**Finding the pressure that gives Au5Sn (R32) the lattice parameter c we want**

Our goal here is a lattice parameter c of 14.02 Å for Au5Sn (R32), within 0.03 Å. We vary the pressure and calculate each setting with r2SCAN in the unnamed plane-wave code. We can only run calculations at 0, 5, 10, 15 and 20 GPa, so those are the settings we have to work with.

We begin with 15 GPa, which gives 14.12 Å.

Right now we are too high. Here the physics helps: pressure usually shortens the lattice parameters. That points us to 20 GPa, which gives 14.01 Å. That is within the tolerance, so we stop here after two runs.